### Searching gold-doped crystals for a target substitution energy

The aim was to find, among 8 gold-doped crystals, a crystal whose substitution energy equals -0.51 eV to within 0.10 eV. Each candidate was calculated in turn using PET-MAD-S 1.6 in UPET.

The distance to the site's neighbours of each candidate, as obtained in earlier calculations, appears in the table below.

| candidate | crystal structure | defect | mean distance to neighbours (Å) |
|---|---|---|---|
| Cd3HgSe4 | P3m1 | Au-doped, cell of 32 atoms | 2.60 |
| MgZn2 | P6_3/mmc | Au-doped, cell of 36 atoms | 3.04 |
| ZnCdO2 | R-3m | Au-doped, cell of 28 atoms | 2.26 |
| AlAg | P2/m | Au-doped, cell of 32 atoms | 2.89 |
| ZnAgPt2 | P4/mmm | Au-doped, cell of 32 atoms | 2.87 |
| MgAl7 | R-3m | Au-doped, cell of 32 atoms | 2.88 |
| Ca4Ag2PbBi | R-3m | Au-doped, cell of 32 atoms | 3.51 |
| Li4In2CdPd | R3m | Au-doped, cell of 32 atoms | 3.00 |

Earlier data for gold-doped crystals suggest that the distance to the site's neighbours and the substitution energy vary in opposite directions: where the distance to the site's neighbours is larger, the substitution energy is mostly lower. The choice of candidates followed this pattern.

Au-doped ZnAgPt2 was calculated first, with a substitution energy of 0.08 eV. The result lies above the target. The next candidate, Au-doped Li4In2CdPd, has a larger distance to the site's neighbours (3.00 Å) and gave -0.72 eV. Since the value was too low, Au-doped AlAg was calculated next, its distance to the site's neighbours of 2.89 Å being smaller. The result was -0.31 eV. The search was therefore concluded without a match. The results, taken together with the guiding rule, place the distance to the site's neighbours of the sought crystal between 2.89 Å and 3.00 Å, whereas no remaining candidate lies in that interval. Of the crystals examined, Au-doped AlAg came nearest, with -0.31 eV.